Here's the question. At what share of Nb replaced by Zr does the lattice parameter a of SrNbO3 (cubic perovskite) reach 4.09 Å, within 0.01 Å? We answer it with SevenNet-l3i5 calculations in SevenNet. Runs are possible at 0, 33.3, 66.7 and 100 %. That's the full list.

At 100 %, the result is 4.20 Å. That's our starting point.

The first run used the extreme setting. Its value came out too high. That leaves one direction. We try 66.7 % and get 4.16 Å.

A linear estimate from the last two runs says about 8 %. Closest available is 0 %. It gives 4.09 Å.

That is close enough to 4.09 Å. The search is done after three runs.